The search covers 15 films with (100) faces. Goal: an ionisation energy of 6.388 eV, within 0.100 eV. Each candidate is run separately with LDA in GPAW.

For each candidate, earlier calculations have already given the mean nearest-neighbour distance:

```
candidate      crystal structure    film  mean nearest-neighbour distance (Å)
HfSnO4(100)                 Cmmm  13.4 Å                               2.0045
BaCuTeF(100)              P4/nmm   8.6 Å                               2.5319
ZrO2(100)               P4_2/nmc   3.6 Å                               1.9554
HfTiO4(100)                I-4m2   7.7 Å                               1.8875
LiAgS(100)                  Cmcm   4.5 Å                               2.3284
TiNbO4(100)              P-42_1m   9.4 Å                               1.8747
GaAlP2(100)               Pmn2_1   3.8 Å                               2.2835
In3As2P(100)                  C2   6.3 Å                               2.5460
GeO2(100)                 rutile   8.8 Å                               1.8471
ScIn3Te4(100)              I-42m  12.4 Å                               2.9189
Ga2S3(100)                  Imm2   3.6 Å                               2.1977
ZnGeN2(100)               Pna2_1  10.8 Å                               1.8414
HfGeO4(100)                 Cmmm   9.7 Å                               1.8937
Ga3Sb2As(100)              I-4m2   8.4 Å                               2.5219
Si2GeC(100)               Pmn2_1   6.7 Å                               1.9662
```

For films with (100) faces, a larger mean nearest-neighbour distance has mostly come with a lower ionisation energy in earlier results, and the choice uses this.

1. GeO2(100) comes first, with an ionisation energy of 8.731 eV.
2. The last result is above the target, so the search moves to a larger mean nearest-neighbour distance. LiAgS(100), with 2.3284 Å, gives 5.721 eV.
3. A straight line through the last two results puts the target at a mean nearest-neighbour distance of about 2.2217 Å. Closest among those left is Ga2S3(100) (2.1977 Å), which gives 6.396 eV.

The search ends here, after three runs. This crystal is the one sought.